# Matching a wanted minimum direct gap within crystals that contain oxygen

To find which of 14 crystals that contain oxygen reaches a minimum direct gap of 2.32 eV within 0.10 eV, the candidates are calculated in turn with optB88-vdW in VASP. The crystal structures used here were relaxed beforehand with PBE+D3(BJ).

The search is guided by the mean atomic mass, which is known for each candidate and listed here.

| candidate | structure | mean atomic mass (u) |
|---|---|---|
| LiH3CO3 | Pna2_1 | 9 |
| Y4TeSeO4 | C2/m | 63 |
| SI2O6 | C2/c | 42 |
| Sb4S3O3 | C2 | 63 |
| P4S3O3 | C2 | 27 |
| SiCO4 | Cmmm | 17 |
| CdGeCl2O2 | Pmm2 | 48 |
| MgSnO2 | P4mm | 44 |
| As4S3O3 | C2 | 44 |
| ZnSnO2 | P4mm | 54 |
| Mg4H2O5 | P-3m1 | 16 |
| CdSnO2 | P4mm | 66 |
| Bi2S2O | P4/nmm | 100 |
| Bi4S3O3 | C2 | 98 |

The choice of candidates is guided by earlier results for crystals that contain oxygen: there, a higher mean atomic mass mostly comes with a smaller minimum direct gap.

The first candidate is MgSnO2, with a calculated minimum direct gap of 2.00 eV. Since the value is too low, a candidate with a lower mean atomic mass is chosen next. This is SI2O6, whose mean atomic mass is 42 u, and its result is 1.99 eV. With SI2O6, the result moved away from the target instead of toward it. The mean atomic mass is a useful guide but not a complete one, and the search continues. Because the value is too low, the search turns to SiCO4, which has a lower mean atomic mass (17 u). The calculation gives 2.52 eV. By a straight line through the two latest results, the target lies near a mean atomic mass of 26 u. So next is P4S3O3, at 27 u: 2.39 eV. The search is complete after four runs, because this crystal matches the target within the tolerance.